Data on NiCuRu (Imm2): lattice parameter a versus pressure

The aim here is to find the pressure at which the lattice parameter a of NiCuRu (Imm2) reaches 2.509 Å within 0.002 Å, using PET-MAD-S 1.6 calculations in UPET 0.3.1. Runs are available at 0, 2.5, 5, 7.5 and 10 GPa and at no other settings, which means the setting in question can only be one of these.

The initial run is made at 0 GPa and gives 2.514 Å. It is known that pressure usually shortens the lattice parameters. With the current value too high, this pointed the search toward 5 GPa, and the run there gave 2.500 Å.

A linear estimate from the last two results places the target near 1.8 GPa. The closest setting available is 2.5 GPa, where the value is 2.506 Å. Although 2.509 Å falls between the results of the adjacent settings 0 GPa and 2.5 GPa, neither lies within the tolerance, so the search ends without a match. The best available setting is 2.5 GPa, giving 2.506 Å, and interpolating linearly between the two results gives about 1.6 GPa.